The density of states near the Fermi level of crystals that contain lanthanum: looking for a target value

Out of 14 crystals that contain lanthanum, I looked for one with a density of states near the Fermi level of 0.620 states/eV per atom, within 0.040 states/eV per atom. Each candidate was calculated in turn using PBEsol in VASP 6.6.1. The mean nearest-neighbour distance of each candidate is already known from earlier calculations and is listed in the table below.

```
candidate,mean nearest-neighbour distance (Å)
La2ZnAu4Ge (R-3m),2.8377
NaLaTi2Se6 (P4/mmm),2.6527
Li3La2Ag (R-3m),2.9879
NaLaSn2S6 (P4/mmm),2.6816
La6ZnAlC2 (P4/mmm),2.7702
La2MnGa6 (Fm-3m),2.6451
LaTl2 (P6_3/mmc),3.1479
LaTaTe2O2 (R-3m),2.5762
LaRh2 (cubic Laves),2.8335
LaMnGe (P4/nmm),2.6596
LaGaPt2Ge (Pmm2),2.6541
La2ScRuO6 (I4/m),2.1047
La2HfNiO6 (P4/mmm),2.0950
LaHfN2 (P4/mmm),2.4356
```

In earlier results for crystals that contain lanthanum, the mean nearest-neighbour distance and the density of states near the Fermi level mostly rise together, with a larger mean nearest-neighbour distance going with a higher density of states near the Fermi level, and this guided the choice.

I began with LaGaPt2Ge, which gives 0.549 states/eV per atom. Since the result is too low, I moved to NaLaSn2S6, whose mean nearest-neighbour distance is larger at 2.6816 Å, and this gives 0.179 states/eV per atom. NaLaSn2S6 gives a result further from the target, which goes against the rule of thumb and shows that the mean nearest-neighbour distance is not all that counts. The search continues below. Since the result is too low, I moved to LaTl2, whose mean nearest-neighbour distance is larger at 3.1479 Å, and this gives 0.612 states/eV per atom. As this falls within the tolerance, this crystal is the one sought, and no further crystals were examined.